## Ge2TeSe (single layer): share of Se replaced by S required for a target band gap

The question is at which share of Se replaced by S the band gap of Ge2TeSe (single layer) reaches 1.11 eV, within 0.01 eV. Calculations with HSE12 in VASP answer it. All structures used here had previously been relaxed with PBEsol. Calculations are available only at 0, 25, 50, 75 and 100 %.

The first run, at 100 %, gives 1.15 eV. The value from the first run, made at an extreme setting, exceeds the target. With the search thus confined to one side, 50 % follows and gives 1.07 eV.

Drawn through the last two runs, a straight line meets the target at about 75 %. The next run is at 75 %, the nearest setting, and gives 1.11 eV. The search thus ends after three runs, the target of 1.11 eV being met within the tolerance.